Out of 10 crystals that contain magnesium, which one has a minimum direct gap of 1.33 eV, to within 0.06 eV? I calculated the candidates one by one with PBE+D3(BJ) in SIESTA 5.4.2.

The table below lists the mean nearest-neighbour distance of each candidate, as known from earlier calculations.

```
candidate,mean nearest-neighbour distance (Å)
MgZn3O4 (P-43m),1.9816
Mg3SnO4 (Cmmm),2.1833
MgGeN2 (R-3m),2.0998
Mg2HgTe2Se (P3m1),2.7010
MgZnSeS (P3m1),2.4218
Mg2PCl (R3m),2.4763
MgZnO2 (P-4m2),1.9847
Mg4CdSe5 (R3m),2.5901
MgZnO2 (Pmn2_1),1.9627
NaMgAs (P4/nmm),2.7631
```

In crystals that contain magnesium, the mean nearest-neighbour distance and minimum direct gap have tended to move in opposite directions in earlier results: a larger mean nearest-neighbour distance mostly means a smaller minimum direct gap. That guides the search.

Starting with Mg2PCl, the calculated minimum direct gap is 0.35 eV. Since the result is too low, I moved to a crystal with a smaller mean nearest-neighbour distance, namely MgZnO2 (P-4m2) (1.9847 Å), which gives 2.03 eV. A linear estimate based on the last two results points to a mean nearest-neighbour distance of around 2.1895 Å. I took Mg3SnO4, whose mean nearest-neighbour distance of 2.1833 Å is closest, and got 1.33 eV. So this is the one, and the search ends after three runs.